This entry searches for the biaxial strain in the (110) plane at which Fe2Co3Ni3 (P4mm) has a mean nearest-neighbour distance of 2.4210 Å, within 0.0030 Å. All runs use PBEsol in VASP 6.6.1. Runs are available only at 0, +1.5, +3 and +4.5 %.

Starting at +1.5 % gives 2.4408 Å. The result is too high. One point does not give a direction. So the next run is at 0 %, giving 2.4516 Å. A linear estimate from the last two runs puts the target at about +4.2 %. The next run is at +4.5 %, the nearest setting. Result: 2.4014 Å. A straight line through the two latest runs meets the target at about +2.7 %. At +3 %, the nearest setting, the run gives 2.4204 Å. This meets the target of 2.4210 Å. No further runs.